## Picking out a crystal of wanted shear modulus from crystals that contain gallium

We search 11 crystals that contain gallium for one with a shear modulus of 56 GPa, within 2 GPa, computing candidates one by one with SevenNet-0 in SevenNet.

Below, each candidate is listed with its formation energy from earlier calculations.

```
candidate      structure  formation energy (eV/atom)
AlGaInSb3           P3m1                     -0.1387
MgZnGaCuS4           I-4                     -0.8359
GaAuSn2O6             R3                     -1.2301
ZnGa2O4           spinel                     -1.8072
GaFeCo2          Heusler                     -0.2470
Al2Ga4Sb3P3        P-4m2                     -0.2706
Ga6P5N              C222                     -0.3200
Al4GaInN6           P3m1                     -0.9805
Sc6Al3Ga2BN12       P31m                     -1.2361
AlGaInAs3           P3m1                     -0.3435
GaIn5As2N4          P31m                      0.1225
```

Guiding the search is a trend seen earlier in crystals that contain gallium, whose members with a higher formation energy mostly show a lower shear modulus.

For Al2Ga4Sb3P3, the first candidate, the result is 21 GPa. Since the result falls short, the next pick has a lower formation energy: GaAuSn2O6 at -1.2301 eV/atom, yielding 28 GPa. Below target, so we choose a lower formation energy. ZnGa2O4 (-1.8072 eV/atom) gives 64 GPa. Too high. Moving to a higher formation energy, we try Sc6Al3Ga2BN12 (-1.2361 eV/atom) and get 55 GPa. The search is therefore over: this crystal meets 56 GPa.